# Locating a desired surface energy among films with (110) faces

We screened 9 films with (110) faces for a surface energy of 2.721 J/m², within 0.090 J/m², by calculating one candidate at a time with PBE in VASP 6.6.1.

The following table lists the candidates together with their mean nearest-neighbour distance, taken from earlier calculations.

| candidate | crystal structure | film | mean nearest-neighbour distance (Å) |
|---|---|---|---|
| CsRb(110) | CsCl type | 16.3 Å | 5.0663 |
| Li(110) | bcc | 9.7 Å | 2.9023 |
| Zn2CoAu(110) | P4/mmm | 6.6 Å | 2.5642 |
| NbAlRu2(110) | P4/mmm | 4.4 Å | 2.5795 |
| Nb(110) | bcc | 9.3 Å | 2.7691 |
| TaC(110) | rock salt | 14.3 Å | 2.1887 |
| Fe2CoAu(110) | Pmmm | 6.5 Å | 2.4444 |
| Al2Cu(110) | antifluorite | 10.2 Å | 2.5025 |
| NbN(110) | I4_1md | 5.1 Å | 2.1216 |

Among films with (110) faces, a larger mean nearest-neighbour distance had mostly gone with a lower surface energy in earlier results, and this was used to select the next candidate.

The first candidate was Nb(110), with a calculated surface energy of 2.051 J/m². As the result was too low, NbN(110) followed, with a smaller mean nearest-neighbour distance of 2.1216 Å. It gave 2.719 J/m². This crystal was therefore identified as the one sought, and the search ended after two runs.